Which of 8 crystals that contain aluminium has a Young's modulus of 106.1 GPa within 5.0 GPa? Candidates are calculated one at a time with PBE in VASP. Candidate formation energies from earlier calculations are tabulated below.

```
candidate   structure  formation energy (eV/atom)
Al4As3P          Amm2                       -0.52
AlGa2As3         P3m1                       -0.39
ScAl2InN4         I-4                       -1.04
AlInO3       P6_3/mmc                       -2.27
AlGaAg2Se4        I-4                       -0.54
Al3AsP2        Pmn2_1                       -0.58
HfAl           P4/mmm                       -0.35
Al2O3             R-3                       -2.96
```

Within crystals that contain aluminium, earlier results link a higher formation energy to a lower Young's modulus in most cases. The selection relies on this. First run: AlInO3, giving 228.2 GPa. The last value is too high. Moving to a higher formation energy, the next candidate is ScAl2InN4, with -1.04 eV/atom. It gives 186.6 GPa. The result is above the target, so the next candidate has a higher formation energy: AlGa2As3, at -0.39 eV/atom. It gives 100.1 GPa. From a straight line through the two latest results, the target corresponds to a formation energy of about -0.44 eV/atom. The next candidate is Al4As3P, at -0.52 eV/atom, with a result of 104.3 GPa. This crystal is the one sought. The search is complete.